Finding a crystal with a chosen phonon-limited resistivity at 300 K among crystals that contain nitrogen

We look for a crystal among 13 crystals that contain nitrogen whose phonon-limited resistivity at 300 K is 18.3 μΩ cm, to within 0.6 μΩ cm. Each candidate is calculated in turn with PBEsol, using the unnamed plane-wave code.

The table below gives the Fermi velocity of the candidates, as obtained in earlier calculations.

| candidate | structure | mean Fermi velocity (×10⁵ m/s) |
|---|---|---|
| MoN | WC type | 6.44 |
| Ti2AlN | R-3m | 3.28 |
| ZrTiN2 | R3m | 4.37 |
| TaVN | P3m1 | 4.76 |
| TiTaN2 | P-6m2 | 3.93 |
| ZrTiCN | R3m | 6.67 |
| TaNbCN | R3m | 7.75 |
| ZrHfCN | R3m | 8.49 |
| HfTiN2 | R-3m | 6.66 |
| NbMoN | P3m1 | 5.48 |
| HfNbCN | P4/mmm | 8.01 |
| HfN | rock salt | 10.90 |
| TaVN2 | P-6m2 | 3.06 |

Among crystals that contain nitrogen, a higher Fermi velocity has mostly gone together with a lower phonon-limited resistivity at 300 K in earlier results. The search uses this as a guide.

We start with HfTiN2, which gives 16.8 μΩ cm. That is below the target, so we choose MoN, whose Fermi velocity of 6.44 ×10⁵ m/s is lower. It gives 18.0 μΩ cm. The search is complete after two runs, with this crystal as the result.